Question: for which biaxial strain in the (100) plane is the band gap of Al2GaAs2P (Imm2) equal to 1.258 eV, within 0.020 eV? I settle it with calculations at the PBEsol+SOC level in GPAW. I took the crystal structures from earlier relaxations with PBEsol. Runs are only possible at -3, -2, -1 and 0 %.

A first run at -1 % yields 1.196 eV.

Since the result is too low and a single run shows no direction, I add a run at -2 %. It yields 1.013 eV.

Since the last step went the wrong way, I reverse and calculate at 0 %. The result is 1.266 eV.

With 1.266 eV at 0 %, the target of 1.258 eV is reached, after three runs in total.

I estimate by interpolation between the runs that exactly 1.258 eV corresponds to about -0.11 %.